Finding the pressure that gives SeC2S2N2 (Pnma) the wanted lattice parameter a

I want to find the pressure at which SeC2S2N2 (Pnma) has a lattice parameter a of 9.58 Å, to within 0.02 Å. The runs use HSE06+D3(BJ) in the unnamed plane-wave code. The calculations can be set up at 0, 0.5, 1 and 1.5 GPa, and at no other settings.

The first run, at 0 GPa, gives 9.64 Å.

So far the result is too high. It is known that pressure usually shortens the lattice parameters. That points to 0.5 GPa as the next setting, and it gives 9.55 Å.

Between 0 GPa and 0.5 GPa the result passes the target of 9.58 Å, but neither of these two neighbouring settings lands within the tolerance. The nearest result is 9.55 Å, from 0.5 GPa. A straight-line estimate puts the target at about 0.33 GPa.